# Searching crystals of two elements for a given longitudinal speed of sound

The longitudinal speed of sound is to be 6.081 km/s, within 0.200 km/s, for one of 10 crystals of two elements. Candidates are calculated singly with PET-MAD-S 1.6, using UPET. The candidates are listed below with their mean atomic mass, which is known beforehand.

```
candidate           mean atomic mass (u)
WS3 (ReO3 type)                       70
AuP2 (P2_1/c)                         86
Zr5As4 (P6_3/mcm)                     84
MgAl (P4/mmm)                         26
Al5Pt (I4/mcm)                        55
Au3Pd (Cu3Au type)                   174
SiC (P3m1)                            20
RuS2 (Pa-3)                           55
VPd2 (Immm)                           88
PtPb4 (Ccce)                         205
```

In earlier results for crystals of two elements, the mean atomic mass and longitudinal speed of sound mostly move in opposite directions, a higher mean atomic mass going with a lower longitudinal speed of sound. This shapes the choice. Candidate 1 is Zr5As4, with a longitudinal speed of sound of 5.278 km/s. Below target, so the next candidate has a lower mean atomic mass. This is WS3, at 70 u, giving 5.971 km/s. The result agrees with the target of 6.081 km/s within the tolerance, so this is the crystal sought.